Calculations with PBE in VASP 6.6.1 were used to determine the biaxial strain in the (0001) plane at which the volume per atom of HfTaFe4 (P6_3mc) reaches 13.824 Å³, within 0.030 Å³. No settings other than -1.5, -0.75, 0, +0.75 and +1.5 % were considered in the calculations.

The search is started at 0 %, where 13.540 Å³ is obtained.

The next run used +1.5 %, which gave 13.827 Å³. This setting was chosen on the side indicated by physics, since stretching a crystal usually gives it more volume and the preceding value was too low.

The deviation from the target is within the tolerance. The search was therefore closed.